This section follows a search for the pressure that gives Ge4TeSeS2 (I-4m2) a lattice parameter c of 10.9541 Å, within 0.0200 Å, the lattice parameter c being calculated with r2SCAN in VASP 6.6.1. Runs are possible at no settings other than 0, 2, 4 and 8 GPa, so the question can be answered only to within the spacing of this set.

At 0 GPa, the starting point, the result is 11.1655 Å. It is known that pressure usually shortens the lattice parameters. With the current value too high, this fixes the side on which the search must continue, and the run with 4 GPa returned 10.9604 Å. The result falls within the tolerance of the target, and the search is complete after two runs.